Locating a specified band gap among crystals of space group I-42m

Target: a band gap of 0.675 eV, within 0.100 eV, among 10 crystals of space group I-42m. Each candidate is calculated with optB88-vdW in VASP, one after the other. A prior relaxation with r2SCAN provided the crystal structures for these calculations. The table below gives the known mean atomic mass for every candidate.

\begin{tabular}{lr}
\hline
candidate & mean atomic mass (u) \\
\hline
Zn2GaAgTe4 & 102.34 \\
LaGa2BiO6 & 58.33 \\
Rb3NbO8 & 39.78 \\
LaScGa2O6 & 41.93 \\
LaLuGa2O6 & 54.93 \\
CdAu2SnTe4 & 141.93 \\
CdAu2GeTe4 & 136.17 \\
GaAgHg2Te4 & 136.15 \\
Ca2GaAgTe4 & 96.02 \\
CdAu2SiTe4 & 130.60 \\
\hline
\end{tabular}

Among crystals of space group I-42m, a higher mean atomic mass mostly goes with a smaller band gap, according to earlier results. This guides the choice of candidates.

1. First calculated is Rb3NbO8. Its band gap comes out as 2.860 eV.
2. Since the value is above the target, a crystal with a higher mean atomic mass is chosen next. This is Zn2GaAgTe4, at 102.34 u, and it gives 0.618 eV.

This crystal meets the target of 0.675 eV, found after two runs.